# Adjusting the in-plane stress of Rb2S (antifluorite) by varying the biaxial strain in the (001) plane

The task is to find the biaxial strain in the (001) plane at which Rb2S (antifluorite) has an in-plane stress of 0.32 GPa, allowing a deviation of 0.06 GPa. To do so, we perform calculations with PBEsol in Quantum ESPRESSO. The available settings are limited to -1.6, -0.8, +0.8 and +1.6 %, and the answer must be sought among these.

The first run, at -0.8 %, gives -0.29 GPa. Our result is too low, and we use what is known to decide the next step. As more stretching needs more tensile stress, the appropriate setting is +0.8 %. With it we obtain 0.28 GPa. With this result the target is met within the tolerance. In total the search required two runs.